Search of crystals of four elements for a target shear modulus

Which of 13 crystals of four elements has a shear modulus of 35 GPa within 3 GPa? Candidates are calculated one at a time with MACE-MPA-0 in MACE. For each candidate, volume per atom is already available from earlier calculations:

| candidate | volume per atom (Å³) |
|---|---|
| HfSn3Se4S4 (R3m) | 25.92 |
| EuCd2SbAs (P-3m1) | 27.84 |
| Ba2LuTaO6 (P4/mmm) | 15.20 |
| SrMgTi2O6 (Fm-3m) | 11.82 |
| CrAlCoSb (P2_1) | 14.82 |
| Ti2V2WC5 (R-3m) | 9.67 |
| Al5B2As5P2 (R3m) | 19.93 |
| BaTi2SnO6 (Fm-3m) | 12.70 |
| TiRuWN3 (Pm) | 10.12 |
| Al4CoNi3Si4 (P2_1/m) | 14.10 |
| ScNbGe2O6 (Amm2) | 14.31 |
| Zr3Al3NiCu2 (P-62m) | 16.43 |
| Ba2TaFeO6 (P4/mmm) | 13.94 |

Within crystals of four elements, earlier results link a larger volume per atom to a lower shear modulus in most cases. The selection relies on this. The first candidate is Al4CoNi3Si4, with a shear modulus of 50 GPa. The last value is too high. Moving to a larger volume per atom, the next candidate is Zr3Al3NiCu2, with 16.43 Å³. It gives 57 GPa. The rule of thumb fails for Zr3Al3NiCu2, whose result moved away from the target. The volume per atom is not the sole influence. Further candidates follow. To bring the value down, a crystal with a larger volume per atom is taken: Al5B2As5P2, at 19.93 Å³. Its result is 35 GPa. This crystal meets the target of 35 GPa within tolerance. The search ends after three runs.